For SnO2 (I4/m), we look for the strain along [001] under uniaxial stress that gives a volume per atom of 15.69 Å³, to within 0.01 Å³. Each run is a vdW-DF-cx calculation in SIESTA. We can carry out runs at -1.6, -0.8, 0, +0.8 and +1.6 % and at no other settings.

At 0 %, the starting point, the result is 15.73 Å³.

So far the value is too high. Physics gives a clear hint here: stretching a crystal usually gives it more volume. Following that hint, we move to −0.8 % and obtain 15.69 Å³.

That is close enough to the target of 15.69 Å³, so we stop.